We looked for the biaxial strain in the (001) plane at which the in-plane stress of Zr2HfGeO8 (I-4) comes to −2.46 GPa, give or take 0.50 GPa. All runs were done with PBEsol in CP2K 2026.2. The available runs cover -1, -0.5, +0.5 and +1 %, and nothing in between or beyond.

The first run, at +1 %, gives 4.89 GPa.

So far the result is too high. We know that more stretching needs more tensile stress, so the search moves to −0.5 %. That run gives −2.54 GPa.

This is close enough to the target of −2.46 GPa, and the search ends after two runs.

For exactly −2.46 GPa, interpolation between the runs suggests about −0.484 %.